Search over the biaxial strain in the (001) plane for a specified mean nearest-neighbour distance in TiN (rock salt)

The aim here is to find the biaxial strain in the (001) plane at which TiN (rock salt) has a mean nearest-neighbour distance of 2.1038 Å, within 0.0009 Å, using revTPSS calculations in VASP. The workflow supports runs at the following settings only: 0, +0.75, +1.5 and +2.25 %.

The search begins with a run at 0 %. The result is 2.1207 Å. The first run used a setting at the end of the available range, and its result was too high. Only settings on one side therefore remain, and the next to try is +0.75 %, which gives 2.1142 Å.

A linear estimate from the last two results puts the target at roughly +1.95 %, so the next run is at +2.25 %. It gives 2.1036 Å. This lies within the tolerance, so the search ends.